## Search over biaxial strain in the (0001) plane for a wanted minimum direct gap of GaInSeS (P3m1)

For GaInSeS (P3m1), the biaxial strain in the (0001) plane was sought at which the minimum direct gap equals 2.03 eV, within 0.07 eV. The answer was obtained from HSE06@PBE calculations in GPAW. Structural relaxation had been carried out beforehand with PBE+D3(BJ). Only -3, -1.5, 0, +1.5 and +3 % are available as settings for these runs.

A first run was made at 0 % and gave 1.39 eV. Too low a value was obtained, and one run does not show which way to go. A second run at -1.5 % gave 1.71 eV. From a straight line through the last two runs, the target is expected at about -3.0 %. The closest available setting is -3 %, and it gave 2.02 eV. This agrees with the target of 2.03 eV within the tolerance. In total, three runs were made.